Target: minimum direct gap of 5.212 eV ± 0.200 eV among 13 crystals with the wurtzite structure. Candidates are calculated one by one with HSE06+D3(BJ) in VASP. The calculations used structures previously relaxed with PBEsol. Already available for all candidates is the mean atomic mass:

| candidate | mean atomic mass (u) |
|---|---|
| BP | 21 |
| InP | 73 |
| AlAs | 51 |
| MgO | 20 |
| BN | 12 |
| MgSe | 52 |
| CdO | 64 |
| AlSb | 74 |
| BeTe | 68 |
| AlP | 29 |
| GaP | 50 |
| CdSe | 96 |
| AlN | 20 |

Earlier results for crystals with the wurtzite structure show that those with a higher mean atomic mass mostly have a smaller minimum direct gap. This guides the choice of the next candidate.

The search starts at BeTe, which gives a minimum direct gap of 3.552 eV.

To bring the value up, GaP is chosen for its lower mean atomic mass (50 u). Result: 2.240 eV.

GaP does not follow the trend in mean atomic mass and moves away from the target. Proceeding with the remaining candidates. To bring the value up, MgO is chosen for its lower mean atomic mass (20 u). Result: 5.095 eV.

This crystal matches the target within the tolerance, which ends the search after three runs.